## Setting the minimum direct gap of AlBAs2 (I2_12_12_1) through the strain along [001] under uniaxial stress

To find the strain along [001] under uniaxial stress for which the minimum direct gap of AlBAs2 (I2_12_12_1) is 1.38 eV (within 0.03 eV), I ran a series of LAK calculations in VASP. Before these calculations, I relaxed all structures with r2SCAN. Only -3, -2, -1 and 0 % can be used as settings.

At 0 %, the first calculation yields 1.56 eV. First run: an extreme setting, and the value is too high. There is nothing further out in that direction, so the search moves the other way. -1 % gives 1.46 eV. Drawing a straight line through the two most recent results puts the target at roughly -1.8 %. The nearest setting I can use is -2 %. It gives 1.33 eV. I could not find a setting within the tolerance. The target of 1.38 eV falls between the results for the adjacent settings -2 % and -1 %. The nearest result is that of -2 %, 1.33 eV. Linear interpolation between the two gives an estimate of about -1.6 % for the target.

For reference, all of these runs are collected in the following table in the order I made them.

```
strain (%)	minimum direct gap (eV)
0	1.56
-1	1.46
-2	1.33
```